# Finding the biaxial strain in the (11-20) plane that gives MnTe (NiAs type) a chosen mean nearest-neighbour distance

The question here is at which biaxial strain in the (11-20) plane the mean nearest-neighbour distance of MnTe (NiAs type) reaches 2.788 Å, within 0.001 Å. I answered it with LDA calculations in CP2K. Results can be computed for 0, +0.5, +1 and +1.5 %, but not for any other setting.

A first run is made at +0.5 %. It gives 2.785 Å. So far the result is too low. Since stretching a crystal usually moves its atoms apart, the next setting should be +1 %. The run with +1 % gives 2.788 Å. This is within the tolerance. The search is complete.